The minimum direct gap of crystals that contain zirconium and the choice of one crystal to match a target

Using optB88-vdW in SIESTA, we calculated the minimum direct gap of one candidate at a time, looking among 13 crystals that contain zirconium for a value of 2.20 eV within 0.09 eV.

The table below lists the mean nearest-neighbour distance of each candidate, taken from earlier calculations.

| candidate | structure | mean nearest-neighbour distance (Å) |
|---|---|---|
| KScZr2O6 | P4/mmm | 2.20 |
| Ba2ZrPbO6 | Fm-3m | 2.29 |
| ZrSnN2Cl2 | C2/m | 2.35 |
| BaSrZr2O6 | Fm-3m | 2.27 |
| SrLiZrNbO6 | F-43m | 2.18 |
| ZrHgCO | P3m1 | 2.07 |
| Ba2ZrTiO6 | P4/mmm | 2.20 |
| Sr2ZrSnO6 | I4/m | 2.20 |
| Ba2ZrPbO6 | I4/m | 2.26 |
| ZrHfS4 | P2/m | 2.56 |
| ZrHfSn2O6 | Pmm2 | 2.12 |
| Zr2TiO6 | C222 | 1.88 |
| ZrHfPb2O6 | Pmm2 | 2.16 |

For crystals that contain zirconium, earlier results indicated that a larger mean nearest-neighbour distance mostly went with a smaller minimum direct gap. We used this to choose among the candidates. Starting with Zr2TiO6, we found a minimum direct gap of 4.21 eV. Being too high, the result led to the choice of KScZr2O6, a crystal with a larger mean nearest-neighbour distance of 2.20 Å, which yielded 2.00 eV. The linear estimate from the last two runs was a mean nearest-neighbour distance of about 2.17 Å. Among the crystals left, ZrHfPb2O6, at 2.16 Å, was nearest, and its calculation gave 2.41 eV. The last value exceeded the target, so SrLiZrNbO6, with its larger mean nearest-neighbour distance of 2.18 Å, was calculated next, giving 2.28 eV. The value was close enough to 2.20 eV, and the search stopped with this crystal.